**The elastic constant C11 across crystals that contain zirconium: a search for one value**

Using GFN1-xTB in tblite, we calculate the elastic constant C11 of 14 crystals that contain zirconium one at a time until one reaches 132.9 GPa, within 10.0 GPa.

The table lists the volume per atom of every candidate, taken from earlier calculations.

```
candidate  structure  volume per atom (Å³)
ZrTi4N5         R-3m                 9.338
ZrW3Se5S3       P3m1                19.246
Zr2CuSe4      spinel                23.328
ZrS2        fluorite                20.406
ZrV3C4         Pm-3m                 9.616
ZrWSe3S         P3m1                20.785
ZrSi5C6         P31m                11.994
ZrSi4GeN8        I-4                11.216
ZrSi3C4         P3m1                12.634
ZrW3Se8        P-6m2                20.065
ZrWSe4         P-6m2                21.287
LiZr4CuS8      F-43m                20.270
ZrSi3Ge3C       P3m1                20.898
ZrSi4GeN8        R3m                 9.670
```

Among crystals that contain zirconium, a larger volume per atom mostly goes with a lower elastic constant C11, according to earlier results. This guides our next pick.

For ZrTi4N5, our first candidate, the elastic constant C11 is 407.7 GPa. Since the value lies above the target, we move to a larger volume per atom and take ZrS2, at 20.406 Å³. It yields 149.1 GPa. A straight line through the last two results puts the target at a volume per atom of about 21.099 Å³. Of the candidates left, ZrWSe4 comes nearest (21.287 Å³), and it gives 128.5 GPa. With 128.5 GPa, ZrWSe4 lies within the tolerance, and we stop.